Matching a desired net spin moment per atom within a set of crystals that contain iron

The question here is which of 10 crystals that contain iron has a net spin moment per atom of 0.41 μB, to within 0.05 μB. I calculated the net spin moment per atom of the candidates one after another with LDA, using GPAW 26.7.0. All calculations start from structures that I relaxed previously with PBEsol.

The following table gives the previously calculated density of states near the Fermi level for each candidate.

```
candidate           DOS within 0.2 eV of the Fermi level (states/eV per atom)
SrZrFe2O6 (P4/mmm)                                                       0.57
Fe3Pd3Pt2 (P-4m2)                                                        1.00
MnFe (CsCl type)                                                         1.19
MnFeNiPt (P4mm)                                                          1.39
Fe3Ni (Cu3Au type)                                                       1.62
FeNiB2 (Amm2)                                                            0.52
Fe2PdPt (P3m1)                                                           1.09
FeGe (P6/mmm)                                                            0.84
BaFeO3 (P6_3/mmc)                                                        0.31
FeNi (CsCl type)                                                         1.65
```

Earlier results for crystals that contain iron show that those with a higher density of states near the Fermi level mostly have a larger net spin moment per atom. I used this trend to guide the choice of candidates.

The first candidate was Fe2PdPt, for which I obtained a net spin moment per atom of 1.54 μB. The value exceeds the target. I therefore chose a candidate with a lower density of states near the Fermi level, namely BaFeO3 (0.31 states/eV per atom), and obtained 0.40 μB. The crystal thus meets the criterion, and the search was complete after two runs.